**Matching a set mean nearest-neighbour distance within a group of crystals of space group Pmn2_1**

We search 11 crystals of space group Pmn2_1 for a mean nearest-neighbour distance of 2.587 Å, within 0.030 Å. Each candidate needs its own calculation. These use PBE in VASP.

The table below lists the candidates with their known mean atomic mass.

```
candidate,mean atomic mass (u)
MoTeSe,100.8
LaTiSi2,60.7
VMo2N3,47.5
PdPtSiGe,100.6
GaAlN2,31.2
PtRuSiGe,99.2
InNiCuSn,88.9
Li2AlCuN2,22.1
ZnAuGe2,101.9
V3O2F4,29.0
TiTaSiGe,82.4
```

Among crystals of space group Pmn2_1, a higher mean atomic mass mostly goes with a larger mean nearest-neighbour distance. This is known from earlier results. It guides the choice of candidates. InNiCuSn is calculated first. Its mean nearest-neighbour distance is 2.636 Å. Too high. We move to a lower mean atomic mass and choose TiTaSiGe (82.4 u). The result is 2.598 Å. The result is close enough to the target. This crystal is the answer.